Target volume per atom in crystals of space group Pm

The aim is to find which of 12 crystals of space group Pm has a volume per atom of 13.95 Å³, within 0.20 Å³. The volume per atom is calculated for one candidate at a time with SevenNet-0 in SevenNet 0.13.0. The candidates and their known mean atomic mass are as follows.

```
candidate,mean atomic mass (u)
CoPdSiGe,66.5
LiSc2NbO6,28.6
CoPtRu2Si4,71.1
V4CoNiPt2,88.9
NiPtIr2Ge4,116.1
AlGaIn2As4,78.3
Ni2Pt2SiGe3,94.2
Ta3AgW4,173.3
ZrHfSi2O8,37.8
CoNiSiGe,54.6
LaIn4Bi3O12,70.9
MgZn6CdO8,41.1
```

Among crystals of space group Pm, a higher mean atomic mass has mostly gone with a larger volume per atom in earlier results. The choice of candidates follows this trend.

The first calculation, for CoNiSiGe, yields a volume per atom of 12.65 Å³. Since the value is below the target, a crystal with a higher mean atomic mass is chosen next. This is CoPdSiGe (66.5 u), which gives 13.94 Å³. This is within the tolerance. The search ends after two runs with this crystal.